Here the aim is to find, among 14 films with (110) faces, one with a work function of 4.485 eV, within 0.080 eV. The calculations use PBEsol in GPAW and cover one candidate at a time.

Below, the mean nearest-neighbour distance of each candidate is given. All values stem from earlier calculations.

```
candidate       crystal structure                     film  mean nearest-neighbour distance (Å)
InAu(110)                  P4/mmm                   15.6 Å                               2.9218
AlGaCu(110)          half-Heusler                   10.1 Å                               2.4802
ZrTaSi4(110)                 F222                    6.4 Å                               2.5020
Nb2GaRh(110)                 Pmmm                    9.3 Å                               2.6850
KIn3(110)                   Fm-3m                   10.7 Å                               3.1475
FeNi2Pt(110)                 Pmmm                    4.2 Å                               2.4459
PtRu(110)                  P4/mmm                    5.7 Å                               2.6486
In(110)                       bcc                   10.5 Å                               3.1745
HfOs(110)               CsCl type                   11.4 Å                               2.7386
Ta3Co2Mo(110)                Fmm2                    6.4 Å                               2.4804
Zr5Pt2Ru3(110)                  –  11 Å, Pt at the surface                               2.7696
TeSe(110)                  P4/mmm                    8.6 Å                               2.7719
AlPt(110)               CsCl type                   10.8 Å                               2.5918
Li3Cd(110)                  Fm-3m                   13.9 Å                               2.7952
```

Earlier results for films with (110) faces show that those with a larger mean nearest-neighbour distance mostly have a smaller work function. This guides the choice. The first candidate is AlGaCu(110). Its work function comes out as 4.630 eV. This lies above the target. A crystal with a larger mean nearest-neighbour distance is tried next: ZrTaSi4(110), at 2.5020 Å. The result is 4.151 eV. The value is too low. So the search moves to a smaller mean nearest-neighbour distance. The next candidate is Ta3Co2Mo(110) (2.4804 Å), which gives 4.495 eV. This is the crystal that was looked for. The search ends here.